We looked for the biaxial strain in the (001) plane at which CeNiSi2 (Cmcm) has a density of states near the Fermi level of 1.10 states/eV per atom, to within 0.01 states/eV per atom, using PBE+rVV10L in VASP. We did not relax the structures again. They had been relaxed earlier with PBE. The possible settings were -3, -2, -1 and 0 %, and runs were restricted to these.

We started at 0 %, which gave 1.15 states/eV per atom. After the first run at the end of the range gave too high a value, the only settings left were on one side of it. We ran -2 % next. The result was 1.05 states/eV per atom. The last two runs, joined by a straight line, pointed to about -1.0 %. The next run was at -1 %, the nearest available setting, and gave 1.10 states/eV per atom. This was within the tolerance, so the search ended after three runs.

Below, the runs described so far are listed in the order they were carried out.

```
strain (%),DOS within 0.2 eV of the Fermi level (states/eV per atom)
0,1.15
-2,1.05
-1,1.10
```